## Searching among crystals that contain niobium for a crystal with a set density

Which of 12 crystals that contain niobium has a density of 11.36 g/cm³, within 0.20 g/cm³? I calculate the density with r2SCAN in the unnamed code, one candidate at a time.

The candidates and their known mean atomic mass are as follows.

```
candidate             mean atomic mass (u)
HfTa2Nb2Ge5 (R3m)                      109
Zr2NbN3 (P-3m1)                         53
ZrNb2Pb3O9 (Cmmm)                       70
Ba2ZrNbO6 (P4/mmm)                      55
Nb5W2 (I4/mmm)                         119
Ta2NbPO10 (Pm)                          46
Sr4NbAlO8 (C2/m)                        43
Nb4As3P (P1)                            78
Ba5Ta2Nb2O15 (P-3m1)                    61
NbMoSi4 (P4/mmm)                        50
TaNbC2 (Fd-3m)                          74
TiTa2NbSi8 (C222)                       61
```

In earlier results for crystals that contain niobium, the density was mostly higher when the mean atomic mass was higher. This guides the search.

The first candidate is TaNbC2, with a density of 11.05 g/cm³. Too low, so I move to a higher mean atomic mass and pick Nb4As3P (78 u). The result is 7.58 g/cm³. The result for Nb4As3P moved away from the target, against the rule of thumb, so the mean atomic mass is not all that counts. I continue the search. Since the result is too low, the next candidate should have a higher mean atomic mass. We take Nb5W2 (119 u) and get 11.42 g/cm³. The result lies within the tolerance, so this crystal is the one sought.